**Finding the biaxial strain in the (100) plane that gives BPO4 (I-4) a chosen c-axis lattice thermal conductivity at 300 K**

At which biaxial strain in the (100) plane does the c-axis lattice thermal conductivity at 300 K of BPO4 (I-4) reach 44.4 W/(m K), within 0.3 W/(m K)? Calculations with PET-OMAD-S+D3(BJ) in UPET 0.3.1 answer the question. Calculations are available only at -1.5, 0, +1.5 and +3 %.

The first run, at 0 %, gives 43.5 W/(m K). As the value falls short of the target and the direction is not yet known, the next run is at +1.5 %. It gives 41.7 W/(m K).

Going the other way, the next run is at -1.5 %, which gives 44.2 W/(m K). Since the value is now within the tolerance, no further runs are needed. The search took three runs in all.